# Tuning the volume per atom of YMgScO4 (Aem2) by pressure

This memo reports a search for the pressure at which YMgScO4 (Aem2) has a volume per atom of 12.0 Å³, to within 0.1 Å³. All runs use SevenNet-0 in SevenNet. Only the following settings can be checked: 0, 3, 6 and 12 GPa.

At 0 GPa, the starting point, the result is 12.4 Å³.

So far the value is too high, and pressure lowers the volume per atom. On that basis 3 GPa is next. Outcome: 12.0 Å³. That is within tolerance of the target, so the search stops here.